The mean nearest-neighbour distance of ZnCdSeS (Pmm2) as a function of biaxial strain in the (100) plane

For ZnCdSeS (Pmm2), we seek the biaxial strain in the (100) plane at which the mean nearest-neighbour distance equals 2.4559 Å within 0.0010 Å, using r2SCAN calculations in the unnamed code. For reference, the available settings are 0, +0.75, +1.5 and +2.25 %, and no others.

At 0 %, the first calculation yields 2.4358 Å. So far the result is too low, and stretching a crystal usually moves its atoms apart. The search therefore continues with +1.5 %, and the value becomes 2.4488 Å. A linear estimate from the last two runs puts the target near +2.32 %. The closest setting that can be used is +2.25 %, and it gives 2.4561 Å. That is close enough to the target of 2.4559 Å, and the search stops here.